The question for this entry: which of 15 crystals that contain gallium has an effective electron mass of 0.13 mₑ, within 0.01 mₑ? We calculate the effective electron mass with r2SCAN in the unnamed plane-wave code, one candidate at a time. From earlier calculations we already know the minimum direct gap of every candidate. Here they are:

| candidate | structure | minimum direct gap (eV) |
|---|---|---|
| LuGaIn2O6 | P-6m2 | 2.1 |
| Al3Ga2As5 | R3m | 1.5 |
| ScGa2InO6 | Imm2 | 3.1 |
| ZnAl3GaCdO8 | R3m | 3.5 |
| Y2Sc5GaN8 | P4/mmm | 0.6 |
| AlGa7N8 | Cm | 2.6 |
| AlGaO3 | R3c | 4.9 |
| Ga2CdSe4 | I-4 | 2.0 |
| Al2Ga2Sb3As | R3m | 0.7 |
| GaAlSb2 | I-42d | 1.2 |
| GaBiTeO6 | P312 | 3.0 |
| GaInS3 | R32 | 1.1 |
| AlGaAg2Se4 | I-4 | 1.3 |
| NaGaS2 | I-42d | 3.3 |
| Al2GaIn2N5 | R3m | 1.1 |

For crystals that contain gallium, earlier results show an effective electron mass that is mostly larger where the minimum direct gap is larger. We let this guide which candidate to try.

First up is AlGaO3, with a result of 0.35 mₑ. That is too high, so next we take a crystal with a smaller minimum direct gap: LuGaIn2O6, whose minimum direct gap is 2.1 eV. It gives 0.24 mₑ. The result is above the target. We move to a smaller minimum direct gap and pick Al2Ga2Sb3As (0.7 eV), which gives 0.13 mₑ. This is within the tolerance, so the search ends with this crystal after three runs.